The task is to find, among 11 crystals that contain nitrogen, a crystal whose effective electron mass is 0.378 mₑ, allowing a deviation of 0.007 mₑ. We calculate the candidates one after another with HSE06 in the unnamed plane-wave code. Earlier calculations have already given the band gap of every candidate. These values are collected in the following table.

| candidate | structure | band gap (eV) |
|---|---|---|
| Si3Sn3N8 | Cc | 2.91 |
| Sc2AlN3 | I4/mmm | 1.31 |
| Si3Ge2SnN8 | Cc | 4.33 |
| Sc4AlInN6 | Cmmm | 1.44 |
| Si3Sn3N8 | Imm2 | 2.87 |
| Si3Ge3N8 | Cc | 4.92 |
| Si3GeSn2N8 | Cc | 3.50 |
| SiGe2Sn3N8 | Cm | 2.06 |
| AlN | wurtzite | 5.62 |
| Ge3Sn3N8 | Imm2 | 1.85 |
| Si6GeSn5N16 | P1 | 3.19 |

Within crystals that contain nitrogen, earlier results show that the effective electron mass is mostly larger when the band gap is larger. This observation guides the choice that follows.

For the first run we choose Sc4AlInN6, and obtain 0.315 mₑ.

We are below the target, so we look for a larger band gap. The choice falls on Si3Sn3N8 (Imm2), with 2.87 eV, which gives 0.287 mₑ.

This is a step in the wrong direction, although the rule of thumb suggested otherwise. The band gap is clearly not all that counts, as the case of Si3Sn3N8 (Imm2) shows. We are below the target, so we look for a larger band gap. The choice falls on Si3Ge3N8, with 4.92 eV, which gives 0.377 mₑ.

Its value matches the target of 0.378 mₑ within the tolerance, so this crystal is the one we sought.